**Finding a crystal with a target volume per atom among crystals that contain nickel**

Here we search among 10 crystals that contain nickel for a crystal with a volume per atom of 12.2 Å³, give or take 0.2 Å³. Each candidate is calculated separately with LDA in SIESTA.

Before calculating anything, we collect the known mean atomic mass of every candidate in a table.

```
candidate              mean atomic mass (u)
MnNi2Sn (Heusler)                     72.76
Al3NiCuRh (Amm2)                      51.02
Fe2Ni3Au3 (Pmmm)                     109.83
CoNi (P4/mmm)                         58.81
ScNiAs (half-Heusler)                 59.52
Ni3S2 (R32)                           48.04
NiB (CsCl type)                       34.75
Co6NiPdSi8 (R3)                       46.46
NiAgPdSn (P3m1)                       97.92
Co2Ni2Si3Ge (Pm)                      49.02
```

We can let earlier results guide the search. Among crystals that contain nickel, those with a higher mean atomic mass have mostly also shown a larger volume per atom. Our first choice is NiB. Its volume per atom turns out to be 7.6 Å³. That falls short of the target, so we move to a higher mean atomic mass and calculate MnNi2Sn (72.76 u). The result is 12.8 Å³. A linear estimate from the last two results gives a mean atomic mass of about 68.37 u. The closest remaining candidate is ScNiAs, at 59.52 u. The result is 15.5 Å³. With ScNiAs, the value went the wrong way, so the mean atomic mass cannot be the only thing that counts. The search goes on. Since the result is too high, the next candidate should have a lower mean atomic mass. Co6NiPdSi8, at 46.46 u, gives 10.8 Å³. Estimate by straight line: mean atomic mass ≈ 50.35 u. Next Al3NiCuRh (51.02 u): 12.3 Å³. That is close enough to 12.2 Å³, which makes this crystal the one we wanted. We needed five runs to find it.